# Selecting a crystal from crystals that contain sodium by its maximum zone-centre phonon frequency without LO shift

This section asks which of 12 crystals that contain sodium reaches a maximum zone-centre phonon frequency without LO shift of 265.54 cm⁻¹, to within 20.00 cm⁻¹. Candidates are calculated one by one with PBEsol in VASP.

Earlier calculations provide the bulk modulus of the candidates. The following table summarises them.

```json
[
  {"candidate": "Na3AsSe4", "structure": "I-43m", "bulk modulus (GPa)": 22.98},
  {"candidate": "NaSbN2", "structure": "R-3m", "bulk modulus (GPa)": 109.60},
  {"candidate": "Na6BiP", "structure": "P-6m2", "bulk modulus (GPa)": 21.71},
  {"candidate": "Na2LiPb", "structure": "F-43m", "bulk modulus (GPa)": 19.73},
  {"candidate": "NaSrIn3P4", "structure": "P-43m", "bulk modulus (GPa)": 48.75},
  {"candidate": "Cs2NaBr3", "structure": "P-3m1", "bulk modulus (GPa)": 14.27},
  {"candidate": "Na2Zn", "structure": "I4/mcm", "bulk modulus (GPa)": 17.74},
  {"candidate": "Na2PtH6", "structure": "Fm-3m", "bulk modulus (GPa)": 25.38},
  {"candidate": "Na2CdPb", "structure": "F-43m", "bulk modulus (GPa)": 27.93},
  {"candidate": "Na2Mg2CS", "structure": "P4mm", "bulk modulus (GPa)": 44.49},
  {"candidate": "KNa2", "structure": "P6_3/mmc", "bulk modulus (GPa)": 6.00},
  {"candidate": "KNaAl2Ge2", "structure": "P4mm", "bulk modulus (GPa)": 28.46}
]
```

Within crystals that contain sodium, earlier results show a trend. Those whose bulk modulus is higher mostly have a maximum zone-centre phonon frequency without LO shift that is higher. This trend guides which candidate is taken next.

Na2PtH6 is calculated first. The result is 2116.11 cm⁻¹.

Since the result is too high, KNa2 is chosen next for its lower bulk modulus of 6.00 GPa. It yields 145.57 cm⁻¹.

Line through the last two results: bulk modulus ≈ 7.18 GPa. Nearest candidate left is Cs2NaBr3 at 14.27 GPa. It gives 141.19 cm⁻¹.

The rule of thumb fails for Cs2NaBr3, whose result moved away from the target. The bulk modulus does not determine everything. Since the result is too low, Na6BiP is chosen next for its higher bulk modulus of 21.71 GPa. It yields 214.89 cm⁻¹.

Being below the target, this calls for a candidate with a higher bulk modulus. Na3AsSe4, at 22.98 GPa, gives 279.13 cm⁻¹.

This value is within the tolerance. The search thus ends after five runs with this crystal.